The aim is to find which of 11 sheets that contain selenium has an electron affinity of 5.247 eV, to within 0.040 eV. The electron affinity is calculated for one candidate at a time with LDA in GPAW. The crystal structures were relaxed beforehand with r2SCAN+D3(BJ), a different method from the one used for the values here. The candidates and their band gap, as obtained in earlier calculations, are tabulated below.

| candidate | form | band gap (eV) |
|---|---|---|
| ZrHf2Se2S4 | 2 layers | 0.72 |
| Sn3Se4S2 | 2 layers | 0.70 |
| GaSe | 4 layers | 1.06 |
| Ga4TeSe3 | 2 layers | 1.17 |
| Sb2TeSe2 | parallel, Se over Te | 0.50 |
| PtSeS | 4 layers | 0.28 |
| AlSe | 3 layers | 1.24 |
| ZrHf2Se4S2 | 2 layers | 0.58 |
| BiSb3Se6 | single layer | 0.52 |
| Bi2TeSe2 | parallel, Se over Se | 0.82 |
| Hf3Se5S | single layer | 0.62 |

In earlier work on sheets that contain selenium, those with a larger band gap were mostly found to have a smaller electron affinity. Candidates are picked with this in mind. ZrHf2Se4S2 is taken first, and its electron affinity is 5.353 eV. This is too high, so a crystal with a larger band gap comes next: Hf3Se5S, whose band gap is 0.62 eV. It gives 5.246 eV. That matches the target of 5.247 eV to within tolerance, so this crystal is the one sought, found after two runs.